We sought the biaxial strain in the (001) plane at which the band gap of Ba5In4Te4S7 (Imm2) reaches 1.14 eV to within 0.02 eV, using PBEsol calculations in VASP. Runs are available at -1, 0, +1 and +2 % and at no other settings.

An initial calculation at 0 % returned 1.21 eV. The value is too high, and one point alone does not indicate the direction of the trend. A second run at -1 % gave 1.34 eV. From a linear estimate through the last two runs, the target should be reached at roughly +0.5 %. At +1 %, the closest accessible setting, the value was 1.09 eV. Although the target of 1.14 eV is bracketed by the results for 0 % and +1 %, two neighbouring settings, neither lies within the tolerance, so the search stops without a match. The closest result is 1.09 eV, obtained with +1 %. Interpolating linearly, the target would be reached at roughly +0.6 %.